Search among gallium vacancies by defect formation energy

A defect formation energy of 4.9 eV, within 0.3 eV, is the target for a search among 12 gallium vacancies. Each candidate is calculated in turn with r2SCAN in the unnamed code.

Listed below is the outward shift of the neighbours of every candidate, as known from earlier calculations.

| candidate | crystal structure | defect | mean outward shift of neighbours (Å) |
|---|---|---|---|
| GaInS3 | R3c | Ga vacancy, cell of 39 atoms | 0.12 |
| TaGa2SbO8 | Cmmm | Ga vacancy, cell of 23 atoms | 0.11 |
| Ga7Pt3 | Im-3m | Ga vacancy (7-fold site), cell of 39 atoms | 0.00 |
| Al2Ga2SnO8 | C2/m | Ga vacancy, cell of 38 atoms | 0.17 |
| Al2GaInO6 | R3 | Ga vacancy, cell of 39 atoms | 0.18 |
| Al2GaInN4 | I-4 | Ga vacancy, cell of 39 atoms | 0.28 |
| Ga3As2P | I-4m2 | Ga vacancy (next to 2 As and 2 P), cell of 29 atoms | -0.16 |
| Ga4AsP3 | Amm2 | Ga vacancy (next to 4 P), cell of 31 atoms | -0.03 |
| Ga2AsP | P-4m2 | Ga vacancy, cell of 31 atoms | -0.15 |
| Ga3AsP2 | P3m1 | Ga vacancy (next to 4 P), cell of 23 atoms | -0.03 |
| Ga4In2SeS5 | – | Ga vacancy (site 3 of 4), sheet, cell of 35 atoms | -0.67 |
| Ga3AlN4 | P3m1 | Ga vacancy (site 2 of 3), cell of 31 atoms | 0.19 |

For gallium vacancies, earlier results indicate that the defect formation energy is mostly higher where the outward shift of the neighbours is larger. Candidates are chosen accordingly.

The search starts with the Ga vacancy in Ga3As2P, which gives 4.2 eV. With the result too low, the Ga vacancy in Ga2AsP is calculated next, as its outward shift of the neighbours of -0.15 Å is larger. The value obtained is 4.3 eV. As the last value lies below the target, the Ga vacancy in Ga4AsP3, with a larger outward shift of the neighbours of -0.03 Å, follows. It yields 4.7 eV. This result is close enough to 4.9 eV, and the crystal is taken as the one sought. In total, three runs were made.